Screening crystals of space group R3m that contain sulfur for a chosen minimum optical phonon frequency

Out of 14 crystals of space group R3m that contain sulfur, we wanted the one whose minimum optical phonon frequency is 36 cm⁻¹, give or take 6 cm⁻¹. Each candidate was calculated in turn with PBE+D3(BJ), using the unnamed code. We already have the bulk modulus of each candidate from previous calculations. They are:

```
candidate  bulk modulus (GPa)
GaInS2                  31.21
MoSeS                   59.76
InS                     29.77
ReTeS                   54.53
As4Te3S3                44.68
BiSbTe2S                40.16
ScSbTe2S                36.04
ReSeS                   55.40
In8TeSe6S               25.60
GaInSeS                 30.15
BiSbS3                  37.66
MoTeS                   59.54
La4Te3S3                30.97
ZnSiCS                  69.07
```

For crystals of space group R3m that contain sulfur, earlier results suggest a trend: the bulk modulus and the minimum optical phonon frequency tend to rise together, so those with a higher bulk modulus mostly have a higher minimum optical phonon frequency. This guides which one to pick.

1. The search begins with ReSeS. Its minimum optical phonon frequency is 159 cm⁻¹.
2. The value is too high. Going to a lower bulk modulus leads to InS at 29.77 GPa, which gives 45 cm⁻¹.
3. Drawing a straight line through the last two points, the target should lie near a bulk modulus of 27.75 GPa. The closest remaining candidate is In8TeSe6S at 25.60 GPa, which gives 38 cm⁻¹.

That is close enough to 36 cm⁻¹, so the search stops with this crystal.